The thickness of a film with (11-20) faces at which LiGaTe2 (R3m) reaches a chosen electron affinity

We look for the thickness of a film with (11-20) faces that brings the electron affinity of LiGaTe2 (R3m) to 4.796 eV, allowing a deviation of 0.020 eV. The runs are PBE calculations carried out in GPAW. Here the available settings are 6.6, 11, 15.4 and 19.8 Å, and results exist for no others.

The first run, at 15.4 Å, gives 4.678 eV. The result falls short of the target, and one run cannot tell us which way to go. A second run at 19.8 Å gives 4.787 eV. That is close enough to the target, and the search is complete after two runs.